Target Debye temperature in crystals that contain germanium

Among 10 crystals that contain germanium, the target is a Debye temperature of 189.3 K to within 20.0 K. Calculations use SevenNet-0 in SevenNet and treat one candidate at a time.

The table below lists the mean nearest-neighbour distance of every candidate, taken from earlier calculations.

| candidate | mean nearest-neighbour distance (Å) |
|---|---|
| Sr2GeTe3 (P-3m1) | 3.21 |
| SiGe2SnO8 (Cmmm) | 1.88 |
| HfSi2GeO8 (Immm) | 1.84 |
| LuTaSiGeO8 (I-4m2) | 1.78 |
| GeSn2N4 (Pm) | 1.96 |
| Mn3CdGe2 (P6/mmm) | 2.51 |
| NiRuSiGe (Pm) | 2.40 |
| Cd2GeSnO6 (R3) | 2.02 |
| PtIrSiGe (Pm) | 2.46 |
| ThRu2Ge2 (I4/mmm) | 2.63 |

Earlier results show a trend for crystals that contain germanium. Those whose mean nearest-neighbour distance is larger mostly have a lower Debye temperature, and this guides the selection. The search begins with ThRu2Ge2, which gives 221.2 K. That is too high, so a crystal with a larger mean nearest-neighbour distance comes next: Sr2GeTe3, with a mean nearest-neighbour distance of 3.21 Å. It gives 197.7 K. The search therefore ends: this is the crystal sought.